What we set out to find was the thickness of a hydrogen-capped film with (10-10) faces that brought the ionisation energy of Si (P6_3/mmc) to 4.919 eV within 0.010 eV, using HSEsol calculations in VASP. The geometries came from an earlier relaxation with PBEsol. Only the settings 6.6, 10, 13.3 and 16.6 Å are admissible for the calculations.

At 16.6 Å, the starting point, the calculation gave 4.876 eV. That first run, at the outermost setting, gave a value that was too low. Nothing lay past it, so we went the other way to 10 Å, and the result was 4.993 eV. We had the target bracketed by 10 Å and 16.6 Å, so we picked 13.3 Å from the range between them and got 4.920 eV. This was close enough to 4.919 eV, so no further runs were needed.

All of the runs from above are collected in the table below, first to last.

| thickness (Å) | ionisation energy (eV) |
|---|---|
| 16.6 | 4.876 |
| 10 | 4.993 |
| 13.3 | 4.920 |